The aim was to find the share of Ti replaced by Sn at which the density of HfTi3O8 (P3m1) reached 2.6 g/cm³, within 0.1 g/cm³. Each run was a PBE calculation in VASP. Only 0, 33.3, 66.7 and 100 % were available as settings for the runs.

A first run was made at 66.7 %, giving 2.9 g/cm³. The value exceeded the target, and one run alone gave no direction. A run at 33.3 % followed and gave 2.6 g/cm³. The result matched the target of 2.6 g/cm³ within the tolerance, and no further runs were made.